To find the pressure that brings the minimum direct gap of LiH2N (I-4) to 3.66 eV (tolerance 0.03 eV), we ran a series of PBEsol calculations in CP2K. Within this study, runs can be made at 0, 2, 4 and 6 GPa and at no other setting.

The first run, at 4 GPa, gives 3.85 eV. This is too high. Since one run does not show which direction to take, a second run was made at 2 GPa, giving 3.66 eV. This lies within the tolerance, and the search for 3.66 eV ended after two runs.